An electron affinity of 4.1 eV, within 0.1 eV, is to be found among 13 sheets that contain selenium. Calculations with PBE in GPAW 26.7.0 are carried out for one candidate at a time. The structures used here had previously been relaxed with PBE+D3(BJ). From earlier calculations, the band gap is known for each of the candidates. The table below gives these values.

| candidate | form | band gap (eV) |
|---|---|---|
| ZrSeS | single layer | 0.5 |
| Bi2Te2Se | 2 layers | 0.5 |
| ZrHf3Se8 | 2 layers | 0.3 |
| PtSe2 | 2 layers | 0.2 |
| BiSbTeSe2 | single layer | 0.9 |
| WMoSe4 | 2 layers | 1.1 |
| ZrSe2 | single layer | 0.7 |
| HfSe2 | 5 layers | 0.3 |
| SnSe2 | 2 layers | 0.7 |
| GeSn2Se6 | 2 layers | 0.4 |
| InSe | single layer | 1.7 |
| PtSnSe4 | single layer | 0.9 |
| MoSe2 | 3 layers | 0.9 |

Among sheets that contain selenium, earlier results indicate that the electron affinity is mostly smaller where the band gap is larger. The candidates are selected with this in mind. As the first candidate, ZrSe2 is taken. Its electron affinity comes out as 5.5 eV. The value is too high. The next candidate is therefore InSe, whose band gap is larger, at 1.7 eV, and for which 4.1 eV is obtained. Since this value lies within the tolerance, the crystal is identified as the one that was sought, two runs having been made in all.